## Al4Sb2AsP (Cm): setting the mean nearest-neighbour distance by strain along [001] under uniaxial stress

Calculations with MACE-MPA-0, run in MACE, are used to find the strain along [001] under uniaxial stress at which Al4Sb2AsP (Cm) has a mean nearest-neighbour distance of 2.4708 Å to within 0.0010 Å. Calculations are restricted to -3, -1.5, 0, +1.5 and +3 %, with no values in between.

The first run, at 0 %, gives 2.4765 Å. -3 % is chosen next because the value is too high and stretching a crystal usually moves its atoms apart. It gives 2.4654 Å. From the last two runs, a linear estimate places the target at roughly -1.5 %. The run at -1.5 %, the nearest setting, yields 2.4708 Å. This is within the tolerance, so the search ends.

For reference, the runs are tabulated here in the sequence in which they were made.

```
strain (%),mean nearest-neighbour distance (Å)
0,2.4765
-3,2.4654
-1.5,2.4708
```